The aim here is to find, among 9 crystals that contain nitrogen, one with a volume per atom of 13.02 Å³ to within 0.20 Å³. Each candidate gets its own LDA calculation in VASP 6.6.1, one after the other.

For guidance we have the mean atomic mass of all candidates, as follows:

| candidate | structure | mean atomic mass (u) |
|---|---|---|
| HfTaN2 | P4/mmm | 96.86 |
| Hf3TaN4 | Pm-3m | 96.56 |
| BN | Imm2 | 12.41 |
| LiNO3 | R-3c | 13.79 |
| MoN2 | R3m | 41.32 |
| Ta2N | P-31m | 125.30 |
| AlN | rock salt | 20.49 |
| TaCuN2 | R-3m | 68.13 |
| TaN | NiAs type | 97.48 |

Among crystals that contain nitrogen, a higher mean atomic mass has mostly gone with a larger volume per atom in earlier results, so that is our guide here.

We began with TaCuN2, whose volume per atom comes out at 11.98 Å³.

Too low. Going to a higher mean atomic mass, we tried Hf3TaN4 (96.56 u) and got 10.89 Å³.

The result for Hf3TaN4 moved away from the target, against the rule of thumb, so the mean atomic mass is not all that matters. We carry on with the search. To bring the value up to the target, we chose a crystal with a higher mean atomic mass, namely Ta2N at 125.30 u. The result is 12.90 Å³.

This is the one we were looking for, found after three runs.